### Choice of pressure for a target mean nearest-neighbour distance of Al3BN4 (P3m1)

The mean nearest-neighbour distance of Al3BN4 (P3m1) should reach 1.7320 Å, within 0.0006 Å. The pressure needed for this is found by LDA calculations in ABINIT 10.8.3. Calculations are available only at 0, 2, 4 and 6 GPa.

We start at 0 GPa and obtain 1.7448 Å. Because pressure usually brings the atoms closer together, a value that is too high points to the next setting, 2 GPa. It gives 1.7403 Å.

Fitting a straight line to the last two runs puts the target near 5.7 GPa. At 6 GPa, the nearest available setting, the result is 1.7318 Å. This lies within the tolerance, and the search is complete.